Screening crystals that contain magnesium for a target band gap

The search covers 10 crystals that contain magnesium, with a target band gap of 2.7 eV and a tolerance of 0.1 eV. The band gap of one candidate at a time is calculated with PBE in GPAW 26.7.0. The calculations used structures previously relaxed with PBEsol. The candidates and their known mean atomic mass are as follows.

| candidate | mean atomic mass (u) |
|---|---|
| CaMgTi2O6 (I-42m) | 26 |
| Mg5ZnO6 (P-3m1) | 24 |
| Mg4HfGeO8 (P3m1) | 34 |
| Mg3ZnSeS3 (Pmm2) | 39 |
| MgZn4O5 (I-4) | 37 |
| Mg2HfTiO6 (I4mm) | 37 |
| MgZnHg3Te5 (Cm) | 133 |
| MgScGaSnN4 (Pm) | 39 |
| SrMg2 (P6_3/mmc) | 45 |
| MgCd3Se2S2 (Cmm2) | 73 |

The choice of candidates follows a trend seen in earlier results for crystals that contain magnesium, where a higher mean atomic mass mostly goes with a smaller band gap.

The first candidate is Mg5ZnO6, with a calculated band gap of 3.5 eV. This is above the target, so the next candidate has a higher mean atomic mass: Mg3ZnSeS3, with a mean atomic mass of 39 u. It gives 2.7 eV. The search ends here, since this crystal meets the target within the tolerance.